At which strain along [0001] under uniaxial stress does the volume per atom of ZrSiC2 (R3m) reach 13.251 Å³, within 0.008 Å³? Calculations with PBEsol in Quantum ESPRESSO answer this. Runs can only be done at 0, +0.75, +1.5 and +2.25 %. Nothing in between is available.

The search begins at +0.75 %, with a result of 13.200 Å³. So far the result is too low. It is known that stretching a crystal usually gives it more volume. This points to +2.25 % as the next setting, and it gives 13.304 Å³. A straight line through the last two runs reaches the target at about +1.49 %. The nearest available setting is +1.5 %, which gives 13.251 Å³. This meets the tolerance, which ends the search after three runs.